# Matching a wanted lattice parameter a among crystals of space group P-43m that contain nitrogen

Which of 9 crystals of space group P-43m that contain nitrogen has a lattice parameter a of 4.6325 Å, to within 0.0400 Å? We calculate the lattice parameter a with MACE-MPA-0+D3(BJ) in MACE, one candidate at a time. Each candidate's mean atomic mass is already available. The table below collects these values.

```
candidate  mean atomic mass (u)
B4PN3                      14.5
GaB3N4                     19.8
B4As3N                     35.3
In4PN3                     66.5
GaIn3N4                    58.8
Ga3BN4                     34.5
B4P3N                      18.8
Al4AsN3                    28.1
B4AsN3                     20.0
```

A useful guide comes from earlier results for crystals of space group P-43m that contain nitrogen. Those with a higher mean atomic mass mostly have a larger lattice parameter a, so we pick candidates with this in mind. We begin with B4P3N, for which the calculation gives 4.3342 Å. The result is below the target. We therefore try Al4AsN3, with a higher mean atomic mass of 28.1 u, and obtain 4.6542 Å. The search is finished, since this crystal comes close enough to 4.6325 Å. It took two runs.